The question for GeO2 (rutile) is at which biaxial strain in the (001) plane its phonon-limited electron mobility at 300 K normal to the strained plane reaches 381.6 cm²/(V s), within 20.0 cm²/(V s). We answer it with PBEsol calculations in Quantum ESPRESSO 7.5. For the mobility, the bands were fitted to HSE06 in VASP, and the electron–phonon couplings come from a GGA in Quantum ESPRESSO. The choice is restricted to the settings we can actually run, which are -1.5, 0, +1.5 and +3 %.

At 0 %, the first result is 485.9 cm²/(V s). That is too high, and one run does not show which way to move, so the second run goes at +3 %. It gives 345.6 cm²/(V s).

The target lies between the results at 0 % and +3 %, so the next run is at +1.5 %, in between. It gives 435.7 cm²/(V s). The search ends without a match. +1.5 % and +3 % are neighbouring settings whose results bracket 381.6 cm²/(V s), yet both miss the tolerance. Best available: +3 %, with 345.6 cm²/(V s). Interpolating linearly between them gives about +2.4 %.